The question is which of 14 crystals of three elements reaches an onset of strong absorption of 4.3 eV, give or take 0.2 eV. Each candidate gets its own PBEsol calculation in GPAW 26.7.0. Let's start from what we have: the minimum direct gap of every candidate, known from earlier calculations.

| candidate | minimum direct gap (eV) |
|---|---|
| SiC2N4 (Pn-3m) | 4.2 |
| TiSnCl6 (Fm-3m) | 1.5 |
| Mg5ZnO6 (P-6m2) | 2.8 |
| BeGeP2 (I-42d) | 1.1 |
| LuYO3 (Pnma) | 4.2 |
| CdGeP2 (I-42d) | 0.8 |
| SiSn6O8 (F-43m) | 1.6 |
| CsCdF3 (cubic perovskite) | 4.4 |
| CaHF (half-Heusler) | 5.0 |
| ScCuS2 (I-42d) | 1.3 |
| Pb3Te2Se (I4/mmm) | 0.3 |
| MgPbP2 (I-42d) | 0.4 |
| SiPb6O8 (F-43m) | 2.3 |
| KHS (Pmc2_1) | 3.0 |

For crystals of three elements, a larger minimum direct gap has mostly gone with a higher onset of strong absorption in earlier results, so that's a useful guide here.

First up is ScCuS2: 1.9 eV.

Since the result is below the target, we pick SiC2N4 with its larger minimum direct gap of 4.2 eV. That gives 4.3 eV.

This one meets the target of 4.3 eV within the tolerance, which makes it the crystal we were after.